Finding the biaxial strain in the (001) plane that gives Nb5Ge3 (I4/mcm) a chosen in-plane stress

We want to find the biaxial strain in the (001) plane at which Nb5Ge3 (I4/mcm) has an in-plane stress of 6.155 GPa, give or take 0.700 GPa. To get there we run MACE-MPA-0 calculations in MACE. The list of possible settings is short: -2, -1, +1 and +2 %. Nothing outside that list can be run.

First we try -1 %. The result is -3.723 GPa.

Here the physics tells us where to go: more stretching needs more tensile stress. Our value is too low, so we step to +2 % and get 6.271 GPa.

That is within the tolerance of the target, so the search ends here.